The question is which of 10 crystals that contain gallium reaches a maximum zone-centre phonon frequency without LO shift of 695 cm⁻¹, give or take 20 cm⁻¹. Each candidate gets its own MACE-MPA-0 calculation in MACE. Here is the bulk modulus of each candidate, from earlier calculations:

```
candidate      structure  bulk modulus (GPa)
Sc2GaInO6          P-3m1                 148
Mn2AlGaSn2          P4mm                  66
YGa5N6                Cm                 132
AlGaAu      half-Heusler                  87
Ba2GaOsO6          Fm-3m                 133
Sc2GaN3            P-3m1                 203
YSc2GaN4          P4/mmm                 179
AlGa3In4N8            Pm                 123
GaIn2BiSb2          Imm2                  40
Ga4SbAs2P           Pmm2                  61
```

Looking at earlier results for crystals that contain gallium, we see that a higher bulk modulus usually comes with a higher maximum zone-centre phonon frequency without LO shift. That tells us where to look.

The first candidate is AlGa3In4N8, which gives 667 cm⁻¹.

This is too low. A crystal with a higher bulk modulus is next. This is YGa5N6, with a bulk modulus of 132 GPa. It gives 650 cm⁻¹.

So YGa5N6 took us further from the target, even though bulk modulus said otherwise. Bulk modulus is only a rough guide, and the search continues. Since the result is below the target, we pick Sc2GaInO6 with its higher bulk modulus of 148 GPa. That gives 588 cm⁻¹.

So Sc2GaInO6 took us further from the target, even though bulk modulus said otherwise. Bulk modulus is only a rough guide, and the search continues. Since the result is below the target, we pick YSc2GaN4 with its higher bulk modulus of 179 GPa. That gives 682 cm⁻¹.

That matches the target of 695 cm⁻¹ within the tolerance, so this crystal is the one we wanted.